# Finding the thickness of a film with (11-20) faces that gives CdZnS2 (R3m) a wanted band gap

The task in this entry is to find the thickness of a film with (11-20) faces at which the band gap of CdZnS2 (R3m) comes to 3.260 eV, with a tolerance of 0.030 eV. I use HSE06 in VASP 6.6.1. The structures used here had been relaxed beforehand with PBEsol, not with the method of the calculations themselves. For this question I am restricted to runs at 3.9, 5.9, 7.9 and 9.8 Å.

The first run, at 3.9 Å, gives 3.603 eV. The first run used a setting at one end of the available range, and its result was too high. Only the settings on one side of it are left, so I run 5.9 Å next. It gives 3.269 eV. With this value inside the tolerance, the search is complete after two runs.